This search uses PBE in the unnamed plane-wave code to find the thickness of a film with (001) faces at which TiC (rock salt) reaches a mean nearest-neighbour distance of 2.1331 Å within 0.0020 Å. Runs were not possible at arbitrary settings. We could use 4.3, 8.6, 12.9 and 17.2 Å and no others.

To start, we try 8.6 Å, which gives 2.1218 Å.
The value is below the target. With only one point we cannot yet say in which direction to move, so we try 4.3 Å next and get 2.0970 Å.
That moved us away from the target. We therefore go to the other side, to 17.2 Å, and get 2.1323 Å.
The value is within the tolerance, which completes the search after three runs.